# Density of WMoSe2S2 (Pm) as a function of share of S replaced by Te

The aim is to find the share of S replaced by Te at which the density of WMoSe2S2 (Pm) reaches 7.89 g/cm³, within 0.06 g/cm³. This is determined from PBE+D3(BJ) calculations in GPAW 26.7.0. Only the following settings can be computed: 0, 25, 50, 75 and 100 %.

Starting at 0 %, the result is 7.46 g/cm³. Starting from an extreme setting gave a value that is too low. That leaves settings on one side only, and the next run, with 50 %, gives 8.18 g/cm³. A straight line through the last two runs reaches the target at about 30 %. The nearest available setting is 25 %, which gives 7.86 g/cm³. The result lies close enough to the target of 7.89 g/cm³, so no further run is needed.